### Finding the biaxial strain in the (0001) plane that gives VSn2Se3S3 (P3m1) a chosen maximum atomic spin moment

The aim here is a maximum atomic spin moment of 1.167 μB for VSn2Se3S3 (P3m1), to within 0.005 μB, by adjusting the biaxial strain in the (0001) plane. Each trial is a calculation with PBE+D3(BJ) in GPAW. Only the following settings can be computed: -3, -2, -1 and 0 %.

Starting at 0 %, the calculation returns 1.198 μB. The first run already used a setting at one end of the available range, and its result came out too high. That leaves only settings on one side to try, so the next run uses -2 %. It gives 1.142 μB. If the result changed in a straight line, the target would lie at about -1.1 %. The run at -1 %, the nearest available setting, gives 1.166 μB. The target of 1.167 μB has now been reached closely enough, and the search finishes after three runs.